# Matching a wanted change in volume per atom within vanadium-doped crystals that contain carbon

Out of 14 vanadium-doped crystals that contain carbon, we want the one with a change in volume per atom of −0.26 %, within 0.06 %. Candidates are calculated in turn with PET-MAD-S 1.6, using UPET 0.3.1.

Earlier calculations provide the distance to the site's neighbours for every candidate, listed in the following table.

```
candidate	crystal structure	defect	mean distance to neighbours (Å)
TaSiC2	P3m1	V-doped, cell of 36 atoms	2.01
Hf2Ti3CN4	R-3m	V-doped, cell of 40 atoms	2.14
HfTa2C3	Immm	V-doped, cell of 30 atoms	2.20
Ta3NbC4	Pm-3m	V-doped, cell of 32 atoms	2.16
TiNbC2	R-3m	V-doped, cell of 28 atoms	2.14
HfC	rock salt	V-doped, cell of 32 atoms	2.23
Ti2CN	P4/mmm	V-doped, cell of 32 atoms	2.12
Ta2NbC3	P-3m1	V-doped, cell of 24 atoms	2.18
Ta2C	CdI2 type	V-doped, cell of 27 atoms	2.11
TaNb2C3	P-3m1	V-doped, cell of 24 atoms	2.17
ZrHf3C4	Pmmm	V-doped, cell of 32 atoms	2.23
TiSiC2	P3m1	V-doped, cell of 36 atoms	1.92
TiTaNb2C2	P3m1	V-doped, cell of 24 atoms	2.09
WSi4C5	R3m	V-doped, cell of 40 atoms	2.00
```

The choice follows a trend seen for vanadium-doped crystals that contain carbon. Earlier results show that a larger distance to the site's neighbours mostly comes with a smaller change in volume per atom. The first candidate is V-doped Ta2C, and its change in volume per atom comes out as −1.05 %. Since that is too low, we choose V-doped WSi4C5, with a smaller distance to the site's neighbours of 2.00 Å, and obtain −0.28 %. So this crystal is the one we were looking for.